Finding the wanted ionisation energy among films with (100) faces

Among 10 films with (100) faces, I look for one with an ionisation energy of 5.3 eV, within 0.1 eV, calculating one candidate at a time with PBE0@PBE in GPAW. These values use structures that I first relax with r2SCAN.

We already have the band gap for every candidate from earlier calculations. They are:

```
candidate	crystal structure	film	band gap (eV)
SnSiO4(100)	P-42_1m	9.1 Å	4.60
InI(100)	Cmcm	7.1 Å	2.91
SiO2(100)	P4_12_12	10.1 Å	5.14
Cd2TeSe(100)	Pmn2_1	8.9 Å	2.94
Ga3As2P(100)	I-4m2	8.0 Å	2.43
Zn5SeS4(100)	Imm2	5.7 Å	4.10
SiGe(100)	Ama2	7.8 Å, H-capped	2.42
K2Zn6O7(100)	P4_2/mnm	10.8 Å	3.51
InHO2(100)	Pmn2_1	5.0 Å	3.81
Pb2SeS(100)	Pmn2_1	8.6 Å	2.37
```

For films with (100) faces, earlier results show the band gap and the ionisation energy mostly rising together. I use this to pick the next candidate.

First comes SiO2(100). Its ionisation energy is 8.5 eV.

Too high, so I move to a smaller band gap. InI(100) has 2.91 eV and comes out at 5.9 eV.

A linear estimate places the target at a band gap near 2.40 eV. Among the remaining crystals, SiGe(100) with 2.42 eV is closest. It gives 5.2 eV.

This lies within the tolerance, so the search ends with this crystal after three runs.